This entry determines, by vdW-DF-cx+U calculations in VASP 6.6.1, the biaxial strain in the (001) plane at which MgZnO2 (Cmmm) attains an in-plane stress of −1.9 GPa within 0.2 GPa. I can only run calculations at the following settings: -1.6, -0.8, +0.8 and +1.6 %.

Beginning with +1.6 %, I get 2.2 GPa. So far the result is too high. It is known that more stretching needs more tensile stress. This points me to +0.8 %, and that run gives 1.1 GPa.

A straight line through the last two runs reaches the target at about −1.38 %. The nearest setting available is −1.6 %, which gives −1.9 GPa. With this value inside the tolerance, the search is complete after three runs.